Finding the biaxial strain in the (001) plane that gives Cs2ScTlCl6 (Fm-3m) a desired minimum direct gap

This section seeks the biaxial strain in the (001) plane at which Cs2ScTlCl6 (Fm-3m) attains a minimum direct gap of 4.67 eV, to within 0.01 eV, using HSE06 as implemented in VASP. The geometries were not relaxed anew here, but taken from an earlier relaxation with PBEsol. Calculations are available only at -0.8, 0, +0.8 and +1.6 %, so the answer can be given only in terms of these settings.

A first calculation at +0.8 % gives a value of 4.61 eV. The value lies below the target, but one run alone cannot show which way to go, and a second run at +1.6 % therefore follows. It gives 4.67 eV. The result is thus within the tolerance, which concludes the search after two runs.